### Search for the share of Ge replaced by Si at which Ge2SnN4 (Pm) reaches a target effective electron mass

Runs with PBEsol in GPAW determine at which share of Ge replaced by Si the effective electron mass of Ge2SnN4 (Pm) comes to 0.329 mₑ, within 0.010 mₑ. Calculations can be run at 0, 25, 50, 75 and 100 % only.

The search starts at 0 %, with a result of 0.190 mₑ. Run one, at the limit of the range, gave too low a value, which leaves the settings on one side. Of these, 50 % is next and yields 0.272 mₑ. A linear estimate through the last two results gives about 85 %. Nearest available is 75 %: 0.330 mₑ. That is close enough to the target, so the search stops here.